The lattice parameter c of Ti2WGe6 (C222) as a function of share of Ge replaced by Si

Using PBEsol in VASP, I searched for the share of Ge replaced by Si that brings the lattice parameter c of Ti2WGe6 (C222) to 6.48 Å, within 0.01 Å. The settings are limited to 0, 33.3, 50, 83.3 and 100 %, so any run has to use one of them.

I began with a run at 0 % and got 6.69 Å.
Starting from the extreme setting gave a result above the target, so there was only one direction left to go. I moved to 50 %, and the result was 6.58 Å.
Drawing a straight line through the last two results, I expected the target near 95 %. The closest setting I could use was 100 %, which gave 6.47 Å.
Since this lies within the tolerance, no further runs were needed. The search took three runs in total.